Calculations with LDA in SIESTA are used to find the strain along [100] under uniaxial stress for which ScGaN2 (P-4m2) attains a volume per atom of 12.634 Å³, to within 0.008 Å³. The settings considered here are restricted to 0, +1.5, +3 and +4.5 %.

The first run, at 0 %, yields 12.562 Å³.

It is known that stretching a crystal usually gives it more volume. With the current value too low, the calculation was therefore repeated at +1.5 %, which yielded 12.629 Å³. With this value, the target of 12.634 Å³ is met within the tolerance, so the search was ended after two runs.